Calculations with SevenNet-0 in SevenNet are used to find out at which pressure the volume per atom of ZrTi3O8 (P-4m2) equals 11.5 Å³, within 0.1 Å³. Only the following settings are available for runs: 0, 4, 8, 12 and 16 GPa.

We begin at 0 GPa and obtain 12.5 Å³.

Because pressure lowers the volume per atom, a result that is too high points toward 8 GPa. Running at 8 GPa, we obtain 12.0 Å³.

The linear estimate from the last two runs is about 16.0 GPa. The nearest setting we can use is 16 GPa, and it yields 11.5 Å³.

The value falls within the tolerance, so no further runs are needed. In all, the search took three runs.